For TiSiPb2O6 (P4/mmm), the pressure was sought at which the volume per atom equals 11.28 Å³, within 0.02 Å³. The answer was obtained from MACE-MPA-0 calculations in MACE. No runs can be made at settings other than 0, 2.5, 5 and 7.5 GPa.

A first run was made at 7.5 GPa and gave 11.15 Å³. It is known that pressure lowers the volume per atom. With the current value too low, the search was therefore moved to 2.5 GPa, where 11.42 Å³ was found. The last two runs, joined by a straight line, reach the target at about 5.1 GPa. The run at 5 GPa, the nearest available setting, gave 11.28 Å³. The tolerance is met by this value, so the search was concluded.